**Searching crystals of two elements for a crystal with a given effective hole mass**

The search covers 8 crystals of two elements and stops at one whose effective hole mass is 1.899 mₑ, within 0.070 mₑ. Calculations use LDA in VASP, one candidate per run. A prior relaxation with PBEsol provided the crystal structures for these calculations.

For each candidate, the band gap is already known from earlier calculations:

| candidate | band gap (eV) |
|---|---|
| Si3N4 (P31c) | 4.53 |
| BaCl2 (P-62m) | 4.25 |
| TiO2 (rutile) | 1.79 |
| SiGe2 (P3m1) | 0.34 |
| Si3Ge (Pmm2) | 0.35 |
| ZrO2 (Pca2_1) | 3.81 |
| SiO2 (P4_32_12) | 5.31 |
| Si9Ge (Cm) | 0.46 |

Among crystals of two elements, a larger band gap mostly goes with a larger effective hole mass, according to earlier results. This guides the choice of candidates. The first run, for Si9Ge, yields an effective hole mass of 0.205 mₑ. With the value too low, ZrO2 follows, with a larger band gap of 3.81 eV. It yields 1.892 mₑ. The value meets the target 1.899 mₑ within the tolerance, so this crystal is the result of the search.